Out of 12 crystals of four elements, I wanted one whose effective hole mass came to 1.00 mₑ within 0.10 mₑ. I ran PBE+D3 calculations in CP2K, one candidate after another. The geometries came from an earlier relaxation with PBE.

I started from the band gap values that earlier calculations had produced for the candidates:

```
candidate    structure  band gap (eV)
Al2Ga2InAs5         Cm          0.497
Al4GaBN6            Cm          3.454
Li2MgSi2O6         R-3          3.557
MgZnAl4O8        F-43m          4.290
Na2Ag2BrCl3       Pmm2          2.145
Mg2ZnCdO4       I4/mmm          0.478
AlGa2SbAs2          Cm          0.315
AlGaIn2O6           Cm          1.267
Si3GeSn2N8          Pm          1.908
Cd3HgSe2S2          Cm          0.302
Li2Ag2BrCl3       Pmm2          2.033
KNaAg2Se2           Cm          0.477
```

Among crystals of four elements, earlier results showed band gap and effective hole mass mostly rising together: a larger band gap usually meant a larger effective hole mass. This guided the choice.

First I calculated Na2Ag2BrCl3. Its effective hole mass was 2.34 mₑ.

Too high, so I moved to a smaller band gap and tried KNaAg2Se2, whose band gap is 0.477 eV. The result was 0.69 mₑ.

A linear estimate from the previous two results put the target at a band gap near 0.790 eV. Next was Al2Ga2InAs5, whose band gap of 0.497 eV was the closest left, and it came out at 0.09 mₑ.

The step to Al2Ga2InAs5 led away from the target, against expectation, so the band gap did not tell the whole story. The search continued. Since the value was too low, I went for Li2Ag2BrCl3, with a larger band gap of 2.033 eV. It came out at 1.00 mₑ.

That was within the tolerance of the target, so this crystal was the one I was looking for.